### Selection of a crystal with a given Young's modulus from crystals that contain tungsten

For 12 crystals that contain tungsten, the Young's modulus is computed one by one with PET-OMAD-S using UPET, until a value of 356 GPa within 10 GPa is found. For each candidate, the volume per atom from earlier calculations is given in the table below.

```
candidate,volume per atom (Å³)
TaW6 (Fmmm),15.940
W6C5 (C2/m),10.745
Zr2V2ReW (C2/m),16.814
Nb2W2Si3Ge (Pmm2),15.408
VW (CsCl type),14.213
TaAl7Rh3W (P312),14.799
VWSi4 (Cmmm),12.984
TaW4Si9Ge (I4mm),13.724
CrW3 (Fm-3m),14.704
Ag3Ir3W4Mo2 (Pm),15.142
Na2ZrWS4 (P-6m2),18.122
HfTaWC3 (I4mm),11.068
```

The choice is guided by earlier results for crystals that contain tungsten, in which the Young's modulus is mostly lower where the volume per atom is larger.

A first calculation is made for TaW6, giving 283 GPa. Since the result is too low, a smaller volume per atom is required. The candidate CrW3 (14.704 Å³) gives 282 GPa. For CrW3, the rule of thumb fails, as the result departs from the target. Other factors besides the volume per atom must play a part, and the search proceeds. As the value lies below the target, VWSi4 is selected, having a smaller volume per atom of 12.984 Å³. It gives 362 GPa. Accordingly, VWSi4 is the crystal sought, its value of 362 GPa meeting the target of 356 GPa.